For WSnO5 (I4mm), the density is to be brought to 5.020 g/cm³, within 0.030 g/cm³, by choice of pressure. Each run is a calculation with r2SCAN in the unnamed code. The calculations are restricted to the settings 0, 3, 6 and 12 GPa.

A first calculation at 0 GPa returns 4.907 g/cm³. The last result is too low, and pressure raises the density. Accordingly, 6 GPa is tried next. It yields 5.162 g/cm³. A straight line through the last two runs reaches the target at about 2.7 GPa. The nearest available setting is 3 GPa, which gives 5.033 g/cm³. The tolerance is met, so no further run is needed.